### Adjustment of the volume per atom of GeSnBi2Te5 (R3m) by variation of the biaxial strain in the (0001) plane

This page records a search for the biaxial strain in the (0001) plane that gives GeSnBi2Te5 (R3m) a volume per atom of 32.5 Å³, within 0.1 Å³. All runs were made with rev-vdW-DF2 in VASP. Runs can be performed at the following settings only: -1.5, -1, -0.5 and 0 %.

A first run at 0 % gives 33.1 Å³.

It is known that stretching a crystal usually gives it more volume. With the current value too high, the search was therefore moved to -1 %, which gave 32.7 Å³.

A straight line through the last two runs reaches the target at about -1.50 %. The nearest available setting, -1.5 %, gives 32.5 Å³.

Since the tolerance is satisfied, the search stops at this point, after three runs.